From 11 crystals of space group P4/mmm, a crystal with a maximum zone-centre phonon frequency without LO shift of 276 cm⁻¹, within 20 cm⁻¹, is to be found. Candidates are calculated singly with PBE in Quantum ESPRESSO 7.5. For each candidate, the known mean atomic mass is given in the following table.

| candidate | mean atomic mass (u) |
|---|---|
| GaAlN2 | 31 |
| Li4PbSe2I2 | 72 |
| ScAlN2 | 25 |
| Al2CoRh | 54 |
| ScInN2 | 47 |
| RbLiH2 | 24 |
| AlFe2Co3 | 53 |
| TiFe2Mo | 64 |
| ScBN2 | 21 |
| ScGaN2 | 36 |
| NbCo2Ir | 101 |

Earlier results for crystals of space group P4/mmm show that those with a higher mean atomic mass mostly have a lower maximum zone-centre phonon frequency without LO shift. This is used to guide the choice of candidates.

The first candidate is ScGaN2, with a maximum zone-centre phonon frequency without LO shift of 521 cm⁻¹. Too high. A higher mean atomic mass is chosen next, that of TiFe2Mo (64 u), which yields 285 cm⁻¹. With two runs made in total, this crystal is identified as the one sought.